A shear modulus of 85 GPa, to within 5 GPa, is wanted from among 14 crystals that contain carbon. The shear modulus is worked out in UPET 0.3.1 with PET-MAD-S 1.6, one crystal at a time. From earlier calculations, the candidates have the following values of formation energy.

```
candidate,structure,formation energy (eV/atom)
GePbC2,P3m1,1.0599
Hf3AlC,Cmcm,-0.6716
ZrHfW2C2,P3m1,-0.4508
TaC,rock salt,-0.7302
GePb3C2,P3m1,1.1431
Ta6CN2,P312,-0.9516
Ta2WCN2,P-6m2,-0.7341
Si5SnC6,Pm,-0.0813
Hf2Mo2CN3,R-3m,-0.9373
Hf2CN,P4/mmm,-1.5826
Zr6AlSiC4,P-6m2,-0.9200
TiNbC,R3m,-0.7008
GeSnPb3C3,Pm,1.1304
ZrHf5C5N,Cm,-1.2937
```

Earlier results for crystals that contain carbon show that those with a higher formation energy mostly have a lower shear modulus. This guides the choice here, though the rule is drawn from crystals that contain carbon only. Starting with ZrHf5C5N, the result is 170 GPa. That is too high, so next comes a crystal with a higher formation energy: ZrHfW2C2, at -0.4508 eV/atom. It gives 79 GPa. A straight line through the last two results puts the target at a formation energy of about -0.5064 eV/atom. Of those left, Hf3AlC comes nearest (-0.6716 eV/atom) and gives 88 GPa. Having found the crystal that meets the target, the search stops after three runs.